Here I try to find, out of 10 films that contain germanium, one whose electron affinity is 4.3 eV within 0.1 eV. Each candidate is calculated separately with PBE in GPAW 26.7.0. I list below the mean nearest-neighbour distance of each candidate, as known from earlier calculations.

| candidate | crystal structure | film | mean nearest-neighbour distance (Å) |
|---|---|---|---|
| GeSnO4(100) | P-42_1m | 4.7 Å | 1.826 |
| Ge2SiN4(010) | P2_1/m | 7.6 Å | 1.761 |
| CsGeBr2Cl(010) | Cm | 12.0 Å | 2.722 |
| Si3Ge3SnC(010) | Cm | 7.6 Å | 2.187 |
| Si2GeC(11-20) | P3m1 | 6.9 Å | 2.006 |
| SrMoGeO6(11-20) | P312 | 10.3 Å | 1.877 |
| Ge2BiSbTe5(010) | Cm | 9.3 Å | 2.819 |
| GeSn2C(11-20) | P3m1 | 3.9 Å | 2.219 |
| GePb2C(11-20) | R3m | 4.1 Å | 2.358 |
| Cs2GeF6(110) | Fm-3m | 9.7 Å | 2.132 |

In earlier results for films that contain germanium, the electron affinity mostly falls as the mean nearest-neighbour distance rises, so a larger mean nearest-neighbour distance points to a smaller electron affinity. I picked candidates on that basis. For GeSn2C(11-20), the first candidate, I get 4.1 eV. The last result falls short, so I turn to Cs2GeF6(110), whose mean nearest-neighbour distance of 2.132 Å is smaller. This gives 2.2 eV. The result for Cs2GeF6(110) moved away from the target, against the rule of thumb, so the mean nearest-neighbour distance is not all that counts. I continue the search. To bring the value up, I pick Ge2SiN4(010), with a smaller mean nearest-neighbour distance (1.761 Å), and get 5.1 eV. The last two results, joined by a straight line, suggest a mean nearest-neighbour distance of about 1.863 Å. I take SrMoGeO6(11-20) (1.877 Å) as the nearest candidate left and get 4.9 eV. The result is too high. I move to a larger mean nearest-neighbour distance and try Si2GeC(11-20) (2.006 Å), which gives 4.3 eV. So this crystal is the one I was looking for, found after five runs.